### Finding the strain along [110] under uniaxial stress that gives Cs3ZnCl5 (I4/mcm) a chosen density

For Cs3ZnCl5 (I4/mcm), the question is which strain along [110] under uniaxial stress gives a density of 3.53 g/cm³ within 0.01 g/cm³. It is answered with PBEsol calculations, run in VASP. Calculations can be run only at the settings -3, -1.5, 0, +1.5 and +3 %, so the answer has to be taken from among these values.

At 0 %, the first run yields 3.56 g/cm³. It is known that stretching a crystal usually lowers its density. As the value obtained so far is too high, the search moves to +3 %, and the result there is 3.50 g/cm³. A straight line through the last two runs reaches the target at about +1.5 %. The nearest available setting is +1.5 %, which gives 3.53 g/cm³. This is within the tolerance of the target, so the search ends after three runs.